## Search among crystals of space group F-43m that contain ruthenium for a given Fermi velocity

The 8 candidates are crystals of space group F-43m that contain ruthenium, and the aim is a Fermi velocity of 2.6 ×10⁵ m/s within 0.1 ×10⁵ m/s. Calculations use PBE in SIESTA, one candidate per run.

Listed below is the mean atomic mass of each candidate, known beforehand.

```
candidate  mean atomic mass (u)
MnCoRuSi                   60.8
AlCoNiRu                   61.4
TaRuWMo                   140.5
AlNiAgRu                   73.7
TaMnAlRu                   91.0
CoNi2Ru                    69.3
AlAgRhRu                   84.7
TiTaCuRu                   98.4
```

Among crystals of space group F-43m that contain ruthenium, a higher mean atomic mass has mostly gone with a higher Fermi velocity in earlier results. The choice is guided by this.

1. A first calculation, for MnCoRuSi, gives 1.7 ×10⁵ m/s.
2. The value lies below the target. A higher mean atomic mass is therefore sought, and TaMnAlRu, at 91.0 u, gives 2.1 ×10⁵ m/s.
3. Too low. Next comes TiTaCuRu, whose mean atomic mass is higher (98.4 u). Result: 2.6 ×10⁵ m/s.

This crystal is the one sought, and the search ends.